Which of these 11 films with (010) faces that contain nitrogen has an electron affinity of 3.91 eV, within 0.06 eV? I calculated the electron affinity with PBE in VASP 6.6.1, one candidate at a time.

Earlier calculations already give the mean nearest-neighbour distance for all candidates. Here they are:

| candidate | crystal structure | film | mean nearest-neighbour distance (Å) |
|---|---|---|---|
| AlGa2SbPN(010) | – | 7 Å, Sb at the surface | 2.081 |
| Sc3Al2N5(010) | Immm | 6.6 Å | 2.118 |
| Sc4InN5(010) | Immm | 9.1 Å | 2.221 |
| YSc2N3(010) | Immm | 7.0 Å | 2.262 |
| YSc2In2N5(010) | Imm2 | 4.7 Å | 2.232 |
| Sc2GaN3(010) | Immm | 4.5 Å | 2.141 |
| Y3Sc2InN6(010) | – | 7 Å, Y at the surface | 2.310 |
| Sc5InN6(010) | Cmmm | 13.7 Å | 2.218 |
| Al2GaInN4(010) | Cm | 8.1 Å | 1.902 |
| Ge2SiN4(010) | P2_1/m | 4.6 Å | 1.742 |
| AlGa2N3(010) | Imm2 | 14.3 Å | 1.907 |

The choice follows a trend seen earlier among films with (010) faces that contain nitrogen, where a larger mean nearest-neighbour distance mostly goes with a smaller electron affinity.

1. The search starts at Sc2GaN3(010), whose electron affinity is 2.63 eV.
2. Below the target, so I went to a smaller mean nearest-neighbour distance. Al2GaInN4(010) (1.902 Å) gives 4.07 eV.
3. From a linear estimate over the last two runs, the mean nearest-neighbour distance should be about 1.929 Å. The closest remaining candidate is AlGa2N3(010) at 1.907 Å, which gives 3.88 eV.

The result for AlGa2N3(010) is 3.88 eV, close enough to 3.91 eV. Done after three runs.